This search looked for a crystal among 9 crystals of three elements whose band gap came to 1.22 eV within 0.06 eV, calculating each candidate in turn with PBEsol+D3(BJ) in VASP. Before these calculations, all structures had been relaxed using PBE+D3(BJ). For all candidates, the mean atomic mass had been known in advance:

| candidate | structure | mean atomic mass (u) |
|---|---|---|
| GaAuS2 | R3m | 83 |
| CdSnO2 | P4/nmm | 66 |
| BiSCl | Pnma | 92 |
| Ga7InSe8 | P3m1 | 77 |
| Ga2TeSe | P-3m1 | 87 |
| Ga4TeSe3 | P3m1 | 80 |
| GeAsSe | Pnna | 76 |
| ZnSnO2 | P4/nmm | 54 |
| MgB2Cl8 | P-3m1 | 30 |

For crystals of three elements, earlier results showed that the band gap was mostly smaller where the mean atomic mass was higher. The search made use of this.

Calculation began with Ga7InSe8, whose band gap came out at 0.54 eV. The value lay below the target. ZnSnO2, with a lower mean atomic mass of 54 u, was calculated next and gave 1.22 eV. This crystal met the tolerance, and the search stopped after two runs.